We search 10 crystals of three elements for one with a longitudinal speed of sound of 7.7 km/s, within 0.1 km/s, and calculate the longitudinal speed of sound with MACE-MPA-0+D3(BJ) in MACE for one candidate at a time.

Earlier calculations provide the volume per atom of each candidate, listed below.

```
candidate  structure  volume per atom (Å³)
GaAlP2         P-4m2                 20.22
ScTaO4         I-4m2                 13.30
Na4BrCl3      I4/mmm                 22.83
Ba4TeSe3       Pm-3m                 37.65
Ga6AsP5           Cm                 20.65
HfGeO4            Pc                 10.52
SiGe3C4        P-43m                 11.68
In3As2P       Cmc2_1                 27.65
Lu3YO6            R3                 13.65
Al5In3O12         P1                  9.62
```

Among crystals of three elements, a larger volume per atom mostly goes with a lower longitudinal speed of sound, according to earlier results. The search uses this to pick candidates. Our first calculation, for Ba4TeSe3, yields a longitudinal speed of sound of 3.8 km/s. The result is too low, so we move to a crystal with a smaller volume per atom: Lu3YO6, with 13.65 Å³. It gives 5.5 km/s. Too low. We therefore turn to Al5In3O12, whose volume per atom is smaller at 9.62 Å³, and obtain 7.7 km/s. This is the crystal in question, and the search ends after three runs.